Target: an effective electron mass of 0.184 mₑ, within 0.020 mₑ. Candidates: 9 crystals that contain nitrogen. Each is calculated in turn with PBEsol in SIESTA.

The table lists the minimum direct gap of each candidate, taken from earlier calculations.

| candidate | minimum direct gap (eV) |
|---|---|
| MgGeN2 (R-3m) | 2.535 |
| Hf2SN2 (P6_3/mmc) | 1.886 |
| ScAl7N8 (Cm) | 3.978 |
| AlB3PN3 (Cm) | 0.924 |
| ScInN2 (P-3m1) | 1.105 |
| AlGaInN3 (P3m1) | 0.857 |
| Mg3Si2GeN6 (P31m) | 0.753 |
| Mg3Zn3N4 (P2/m) | 0.971 |
| Al2InN3 (Cm) | 1.758 |

The choice is guided by earlier results for crystals that contain nitrogen: where the minimum direct gap is larger, the effective electron mass is mostly larger as well. Al2InN3 comes first. Its effective electron mass is 0.225 mₑ. Since the value is too high, ScInN2 is tried next for its smaller minimum direct gap of 1.105 eV. It gives 0.175 mₑ. A match. Search finished after two runs.